Using CP2K at the PBE+D3(BJ) level, we searched for the pressure giving Cd6TeSe2S3 (P4/mmm) a mean nearest-neighbour distance of 2.761 Å, within 0.004 Å. We can carry out calculations at 0, 2, 4, 6 and 8 GPa, and at no other settings.

We started at 0 GPa, which gives 2.770 Å. Pressure usually brings the atoms closer together, as is well established. With the value too high, the search moves to 4 GPa and obtains 2.728 Å. The target is enclosed by 0 GPa and 4 GPa. A run at 2 GPa, between them, yields 2.748 Å. 2.761 Å falls between the results for 0 GPa and 2 GPa, two adjacent settings, but neither result is within the tolerance, so no setting qualifies. The best is 0 GPa, with 2.770 Å. A straight line between them meets the target at roughly 0.8 GPa.